What we set out to find was the strain along [11-20] under uniaxial stress that brought the density of YHSe (P-6m2) to 5.795 g/cm³ within 0.008 g/cm³, using PBEsol calculations in VASP. Only the settings -2.4, -1.2, 0, +1.2 and +2.4 % are admissible for the calculations.

We started at 0 % and got 5.840 g/cm³.

Since stretching a crystal usually lowers its density, and our value was too high, we went to +1.2 % next. It came out at 5.798 g/cm³.

With 5.798 g/cm³ at +1.2 %, the target was met. That took two runs in total.